We want the density of Mg4OF6 (P4_2/nmc) to come to 3.20 g/cm³, within 0.01 g/cm³, by changing the share of Mg replaced by Ca. Calculations with LDA in CP2K show when it does. Keep in mind that runs can be done at 0, 50, 75 and 100 % and nowhere in between.

At 0 %, the first result is 3.39 g/cm³. The first result, taken at an end of the range, was too high. That leaves settings on one side only, so we go on with 50 %, which yields 3.25 g/cm³. From the last two runs, a linear estimate puts the target at about 68 %. At 75 %, the nearest available setting, the result is 3.20 g/cm³. This is within the tolerance, so the search stops here.

Here are all the runs from this text, in the order they were carried out.

```
share replaced (%),density (g/cm³)
0,3.39
50,3.25
75,3.20
```